How I found the pressure for a chosen lattice parameter b in CuAg2Sn (Pmn2_1)

At what pressure does CuAg2Sn (Pmn2_1) reach a lattice parameter b of 4.943 Å, within 0.010 Å? I worked it out with PBEsol calculations in SIESTA. My runs are limited to 0, 5, 10, 15 and 20 GPa, with nothing in between.

At 0 GPa the first calculation gives 5.007 Å. So far the value is too high. We know that pressure usually shortens the lattice parameters, so the next setting I tried was 5 GPa. It gave 4.938 Å. Since this is within the tolerance, I ended the search here.